I look for a band gap of 1.36 eV, within 0.10 eV, among 13 crystals of space group I4/mmm that contain oxygen. Each candidate is calculated separately with WC in GPAW. The geometries come from an earlier PBEsol relaxation.

Known mean atomic mass for all candidates:

| candidate | mean atomic mass (u) |
|---|---|
| Ce2AuO4 | 77.32 |
| Ba2PbO4 | 77.98 |
| Bi2TeO2 | 115.51 |
| Bi2SO2 | 96.40 |
| Ba2HfO4 | 73.88 |
| Sr2SnO4 | 51.14 |
| Ba2ZrO4 | 61.41 |
| Nb2O5 | 37.97 |
| Sr2ZrO4 | 47.21 |
| Ta2O5 | 63.13 |
| Zr2N2O | 45.29 |
| Sr2HfO4 | 59.68 |
| Pb4As2O | 142.09 |

For crystals of space group I4/mmm that contain oxygen, I know from earlier results that the band gap is mostly smaller when the mean atomic mass is higher. I pick candidates accordingly.

Ba2ZrO4 comes first. It gives 3.04 eV. Too high. Moving to a higher mean atomic mass, the next choice is Bi2SO2 (96.40 u), which yields 0.73 eV. The last two results, joined by a straight line, point to a mean atomic mass of about 86.86 u. I pick Ba2PbO4, at 77.98 u, and get 1.42 eV. This crystal fits, which ends the search.